A screen of crystals with the Heusler structure that contain silver for a chosen minimum optical phonon frequency

Which of 10 crystals with the Heusler structure that contain silver has a minimum optical phonon frequency of 129.43 cm⁻¹, within 3.00 cm⁻¹? We calculate the minimum optical phonon frequency one candidate at a time with PBEsol in SIESTA. For each candidate, the mean nearest-neighbour distance is known from earlier calculations and appears below.

| candidate | mean nearest-neighbour distance (Å) |
|---|---|
| Li2AgSb | 2.80 |
| ScAg2Au | 2.83 |
| AlNi2Ag | 2.55 |
| LiGa2Ag | 2.74 |
| AlCu2Ag | 2.61 |
| MgInAg2 | 2.89 |
| ScCdAg2 | 2.87 |
| LiCdAg2 | 2.80 |
| MgCdAg2 | 2.85 |
| CdAg2Au | 2.83 |

In earlier results for crystals with the Heusler structure that contain silver, mean nearest-neighbour distance and minimum optical phonon frequency mostly move in opposite directions: a larger mean nearest-neighbour distance tends to mean a lower minimum optical phonon frequency.

1. First up is LiCdAg2. Its minimum optical phonon frequency is 105.53 cm⁻¹.
2. With the result below the target, the next choice is LiGa2Ag, which has a smaller mean nearest-neighbour distance of 2.74 Å. Its result is 127.35 cm⁻¹.

That lies close enough to 129.43 cm⁻¹, so this is the crystal the search was meant to find.